### Finding the pressure at which V2ZnO6 (C2/m) reaches a target band gap

The aim was to find the pressure that brings the band gap of V2ZnO6 (C2/m) to 3.430 eV, within a tolerance of 0.006 eV, on the basis of HSE06 calculations carried out in VASP. Structural relaxation preceded these calculations and was done with r2SCAN. Runs can be carried out only at 0, 2, 4, 6 and 8 GPa, with no intermediate settings.

We began at 0 GPa, which yields 3.579 eV.

With the first run placed at one end of the range of settings and its result too high, all remaining candidates lie on a single side. Among them, 4 GPa comes next, and it gives 3.466 eV.

According to a linear estimate from the last two runs, the target is reached at about 5.3 GPa. At 6 GPa, the closest available setting, we find 3.445 eV.

The linear estimate based on the last two runs is about 7.4 GPa, and the closest setting that can be used, 8 GPa, gives 3.414 eV.

Between the neighbouring settings 6 GPa and 8 GPa, the result passes through the target of 3.430 eV, yet neither of them lies within the tolerance. The setting 6 GPa comes closest, giving 3.445 eV, and a straight line between the two results reaches the target at about 7.0 GPa.